This section finds, by PBEsol calculations in Quantum ESPRESSO, the biaxial strain in the (0001) plane at which the density of In6AgHg (P-6m2) comes within 0.01 g/cm³ of 8.79 g/cm³. Calculations are available only at -1.5, -1, -0.5 and 0 %.

The search begins at 0 % with a result of 8.66 g/cm³.

It is known that stretching a crystal usually lowers its density. As the value so far is too low, the search continued with -0.5 %. The result was 8.70 g/cm³.

The straight line through the previous two results meets the target at roughly -1.63 %, so the next run is at -1.5 %, the closest setting available. It gives 8.79 g/cm³.

This meets the target within the tolerance. No further runs were made.

Complete list of runs, in order of execution:

| strain (%) | density (g/cm³) |
|---|---|
| 0 | 8.66 |
| -0.5 | 8.70 |
| -1.5 | 8.79 |